For NbMoN2 (P3m1), the shear strain between [1-100] and [0001] giving a mean nearest-neighbour distance of 2.1702 Å within 0.0007 Å is located with r2SCAN calculations in VASP 6.6.1. The accessible settings are limited to 0, +0.75, +1.5 and +2.25 %.

A first run at +2.25 % gives 2.1647 Å.

The first run, at the limit of the available settings, gave too low a value. Only the settings on one side are left, and +0.75 % is tried next: 2.1746 Å.

A linear estimate from the last two runs puts the target at about +1.42 %. The nearest setting available is +1.5 %, which gives 2.1697 Å.

This meets the target within tolerance, which ends the search.

The table below gives every run in chronological order.

```json
[
  {"strain (%)": 2.25, "mean nearest-neighbour distance (Å)": 2.1647},
  {"strain (%)": 0.75, "mean nearest-neighbour distance (Å)": 2.1746},
  {"strain (%)": 1.5, "mean nearest-neighbour distance (Å)": 2.1697}
]
```